The question in this part is which of 11 crystals of space group I4_1md has a longitudinal speed of sound of 6.6 km/s, within 0.2 km/s, where the longitudinal speed of sound is calculated for one candidate at a time with PBEsol in Quantum ESPRESSO. From earlier calculations, the mean nearest-neighbour distance is available for every candidate, as shown in the following table.

| candidate | mean nearest-neighbour distance (Å) |
|---|---|
| LaAlSi | 2.701 |
| GeSnO4 | 1.913 |
| LaAlGe | 2.725 |
| NbN | 2.205 |
| TaP | 2.508 |
| NbP | 2.518 |
| NbAs | 2.605 |
| SiGeO4 | 1.789 |
| MgZnF4 | 2.001 |
| TaAs | 2.596 |
| HfGeO4 | 1.915 |

The choice of candidates was guided by earlier results for crystals of space group I4_1md, which show that those with a larger mean nearest-neighbour distance mostly have a lower longitudinal speed of sound.

I started with SiGeO4, and its longitudinal speed of sound comes out as 9.5 km/s. The result is too high, which points to a larger mean nearest-neighbour distance. The next candidate is therefore TaP, with a mean nearest-neighbour distance of 2.508 Å, and it gives 5.9 km/s. Because the last result is too low, MgZnF4 was taken next, as its mean nearest-neighbour distance of 2.001 Å is smaller, and the calculation gives 6.3 km/s. This is too low, so the next candidate should have a smaller mean nearest-neighbour distance: HfGeO4, with a mean nearest-neighbour distance of 1.915 Å, which gives 6.6 km/s. As this falls within the allowed deviation from 6.6 km/s, this crystal is the one that was sought, and the search stopped here.